**Screening crystals of three elements by energy of the first bright exciton**

Our aim was to identify, among 10 crystals of three elements, a crystal with an energy of the first bright exciton of 4.524 eV to within 0.030 eV. Each candidate's energy of the first bright exciton was calculated in turn with HSE06+BSE in VASP. Before these calculations, the crystal structures had been relaxed with HSE06. For each of the candidates, the refractive index at 589 nm with excitons is available from previous calculations, as shown below.

| candidate | refractive index at 589 nm, with excitons |
|---|---|
| YVO4 (I4_1/amd) | 2.10 |
| TaNbO5 (Cm) | 2.14 |
| NbAlO4 (C2/m) | 2.07 |
| NbBiO4 (I4_1/a) | 2.61 |
| MgHfO3 (R-3) | 2.03 |
| SrWO4 (I4_1/a) | 1.94 |
| YVO4 (I4_1/a) | 2.25 |
| SnSiO4 (I-4) | 1.64 |
| BaMoO4 (I4_1/a) | 1.94 |
| YCuO2 (P6_3/mmc) | 2.35 |

For crystals of three elements, previous results indicate that the energy of the first bright exciton tends to be lower where the refractive index at 589 nm with excitons is higher, and the choice of the next candidate followed this trend.

Our starting point was MgHfO3, for which the calculation gave 5.862 eV.

This is too high, so we turned next to a crystal with a higher refractive index at 589 nm with excitons, namely NbBiO4, whose refractive index at 589 nm with excitons is 2.61. It gave 4.014 eV.

A straight line through the last two results puts the target at a refractive index at 589 nm with excitons of about 2.45. Of the remaining candidates, YCuO2 comes nearest with 2.35, and it gave 3.481 eV.

Contrary to the trend we had relied on, YCuO2 moved the result away from the target, which tells us that more than the refractive index at 589 nm with excitons is at work. We went on with the search. As that fell short of the target, NbAlO4 followed, a crystal with a lower refractive index at 589 nm with excitons (2.07), and it gave 4.533 eV.

This is the crystal that was sought, so the search ended here after four runs.